For AlBAs2 (R3m), the density should be 4.084 g/cm³, within 0.009 g/cm³. Which biaxial strain in the (0001) plane gives this? MACE-MPA-0 calculations in MACE are used to find out. Runs are possible only at -0.8, 0, +0.8 and +1.6 %.

The calculation at +0.8 % comes first. It gives 4.065 g/cm³. The result is too low. Recall that stretching a crystal usually lowers its density. We therefore try -0.8 % and get 4.156 g/cm³. One result at -0.8 % and one at +0.8 % lie on either side of the target. So we run at 0 %. The result is 4.112 g/cm³. No available setting hits 4.084 g/cm³. It lies between the results for 0 % and +0.8 %, and both are outside the tolerance. The best is +0.8 %, with 4.065 g/cm³. A straight line between the two results gives about +0.48 %.